I looked for a crystal among 8 crystals that contain tungsten whose density is 15.8 g/cm³, allowing 0.3 g/cm³ either way, using PBEsol in SIESTA on one candidate at a time.

Each candidate is listed with its mean atomic mass, known beforehand.

| candidate | structure | mean atomic mass (u) |
|---|---|---|
| NbW2 | P-3m1 | 153.53 |
| Ti3Cu2W | P4/mmm | 75.76 |
| Re2WMoO12 | P4mm | 52.76 |
| WN | WC type | 98.92 |
| Nb4W3 | R3m | 131.88 |
| Nb3WO8 | Immm | 49.21 |
| AgWO3 | cubic perovskite | 67.94 |
| NbWMo2 | Heusler | 117.16 |

The choice is guided by earlier results for crystals that contain tungsten, where a higher mean atomic mass has mostly come with a higher density.

Starting with Ti3Cu2W, I obtain a density of 8.6 g/cm³. To bring the value up I go to a higher mean atomic mass: NbW2 at 153.53 u gives 15.7 g/cm³. This crystal meets the target within the tolerance, and I stopped after two runs.